### Which of the crystals of space group P3m1 reaches a given minimum direct gap

We calculate the minimum direct gap of 14 crystals of space group P3m1 one by one with HSE06 in the unnamed code until one reaches 1.532 eV within 0.060 eV. The crystal structures come from an earlier relaxation with r2SCAN.

Each candidate comes with a known mean atomic mass, collected in the table below.

| candidate | mean atomic mass (u) |
|---|---|
| AlGaSbP | 62.4 |
| In6As5P | 91.2 |
| Zn3TeS2 | 64.6 |
| Ga5InSb6 | 99.5 |
| Si7Ge5 | 46.6 |
| Cd6SeS5 | 76.1 |
| CdZnS2 | 60.5 |
| Ga6SbAs3P2 | 68.9 |
| Cd3HgTe4 | 131.0 |
| Al3SbAsP | 51.4 |
| Sc4InBN6 | 32.5 |
| Cd3HgS4 | 83.3 |
| AlGa2InSb4 | 96.0 |
| AlIn2AsP2 | 65.6 |

Earlier results establish a rule that holds for crystals of space group P3m1: as the mean atomic mass rises, the minimum direct gap mostly falls. This rule steers the search.

The search starts at Ga6SbAs3P2, whose minimum direct gap is 0.359 eV.

We continue with Sc4InBN6, whose mean atomic mass is lower at 32.5 u, because the last result is too low. This yields 1.733 eV.

The last two results, joined by a straight line, point to a mean atomic mass of about 37.8 u. Among the candidates left, Si7Ge5 with 46.6 u is nearest, and its result is 1.575 eV.

This crystal meets the target of 1.532 eV, and the search stops.